Calculations with r2SCAN in GPAW 26.7.0 are used to establish the shear strain between [001] and [110] that gives AlP (zinc blende) a band gap of 1.870 eV, to within 0.006 eV. The available settings are restricted to 0, +0.75, +1.5 and +2.25 %.

The initial run is carried out at 0 % and gives 1.943 eV.

At the outermost setting used in the first run, the value came out too high, which leaves only the settings on one side. Of these, +0.75 % is taken next and gives 1.910 eV.

From a straight line through the two latest points, the target is expected at about +1.66 %. A run at +1.5 %, the nearest possible setting, gives 1.873 eV.

Agreement with the target within the tolerance is reached, and the search is closed, three runs having been made.